The question: which of 11 crystals that contain nickel has a Debye temperature of 558.0 K, within 10.0 K? The Debye temperature is calculated with PET-OMat-S in UPET, one candidate at a time. Earlier calculations give the volume per atom of each candidate. The table lists these values.

```
candidate     structure  volume per atom (Å³)
Ni5Pd3Si2Ge6         Pm                14.443
FeNi3Pt4           P4mm                13.328
Ta2NiO6             P-1                12.917
ScNi2RuO6            R3                10.876
ZrNi          CsCl type                16.472
Mn2NiO3           P-3m1                10.776
NiPtW2             Pmmm                14.587
CoNiPdRu           Pmmm                12.833
MnFeCo2Ni2         P4mm                11.065
GdCoNi4            Cmmm                13.707
Ta2CoNiSi2          R3m                14.969
```

Among crystals that contain nickel, a larger volume per atom mostly goes with a lower Debye temperature. Earlier results show this. It guides which candidate to try next.

We calculate FeNi3Pt4 first. Its Debye temperature is 322.2 K. The last result is too low. So the next candidate has a smaller volume per atom: Mn2NiO3, at 10.776 Å³. It gives 552.0 K. This crystal is the one sought. The search took two runs.